For LiMgPt4 (P-6), the biaxial strain in the (0001) plane is to be found at which the density comes to 14.532 g/cm³ ± 0.030 g/cm³. Each setting is calculated with PBE in SIESTA 5.4.2. We can perform runs at 0, +1.2, +2.4 and +3.6 %, but at no other settings.

Run 1 is made at 0 %. It gives 14.751 g/cm³. The value so far is too high. Since stretching a crystal usually lowers its density, the next run moves to +2.4 %, which gives 14.316 g/cm³. A linear estimate from the last two points puts the target near +1.2 %, so the run is made at +1.2 %, the closest setting available, and gives 14.528 g/cm³. This value satisfies the tolerance, so the protocol stops at this point.